Searching among crystals that contain selenium for a target formation energy

Among 9 crystals that contain selenium, the aim is to find one with a formation energy of -0.8076 eV/atom, within 0.0300 eV/atom, calculating one candidate at a time with PBE+D3(BJ) in VASP 6.6.1. Earlier calculations give the volume per atom of each candidate, as listed below.

| candidate | structure | volume per atom (Å³) |
|---|---|---|
| HfVSe2S2 | P-3m1 | 20.01 |
| NbW2MoSe4S4 | P-6m2 | 18.81 |
| ZrMoTe2Se2 | Pm | 23.78 |
| PbBi6Se10 | R-3m | 28.24 |
| Bi2AsSe3 | P3m1 | 26.70 |
| Sc2TeSe2 | R3m | 24.66 |
| VW3Te2Se6 | Pm | 20.80 |
| TiPtSe3S | P3m1 | 20.15 |
| TiSe2 | CdI2 type | 20.50 |

As earlier results for crystals that contain selenium show, those with a larger volume per atom tend to have a higher formation energy, which serves as a guide in choosing candidates.

The first candidate is Bi2AsSe3, with a formation energy of -0.2559 eV/atom. To bring the value down, the next candidate is VW3Te2Se6, whose volume per atom is smaller at 20.80 Å³. The result is -0.4513 eV/atom. Too high a result points to a smaller volume per atom, and NbW2MoSe4S4, at 18.81 Å³, is calculated next, yielding -0.8144 eV/atom. The tolerance is satisfied, which identifies this crystal as the one the search was looking for.